Calculations with LDA in GPAW 26.7.0 are used to find which of 11 crystals of three elements has a band gap of 1.614 eV. Candidates are taken one by one, and a deviation of up to 0.070 eV is accepted. The structures were relaxed with a different method, PBE, before these calculations. The mean atomic mass of every candidate is known beforehand:

| candidate | structure | mean atomic mass (u) |
|---|---|---|
| LuAlO3 | R32 | 50.0 |
| NaBiSe2 | R-3m | 97.5 |
| GaInP2 | Pmn2_1 | 61.6 |
| Hf3Bi2S3 | P-62m | 131.2 |
| In6PN5 | Cm | 65.8 |
| MgSnP2 | I-42d | 51.2 |
| Hf4AlN3 | P6_3/mmc | 97.9 |
| Rb5AgSe3 | P-62m | 85.8 |
| In2Ge2O7 | C2/m | 44.3 |
| TaWSi4 | Cmmm | 79.5 |
| Ta2VC3 | P-3m1 | 74.8 |

Previous results for crystals of three elements suggest a link: a higher mean atomic mass mostly comes with a smaller band gap. The choice of candidates follows this.

1. Rb5AgSe3 is calculated first. The result is 0.655 eV.
2. Too low. The search moves to a lower mean atomic mass and takes In6PN5 (65.8 u). Its result is 0.000 eV.
3. The rule of thumb fails for In6PN5, whose result moved away from the target. The mean atomic mass is only part of the picture. The search goes on. Since the value is too low, In2Ge2O7 is chosen next for its lower mean atomic mass, 44.3 u. It gives 1.635 eV.

This crystal meets the target, which ends the search after three runs.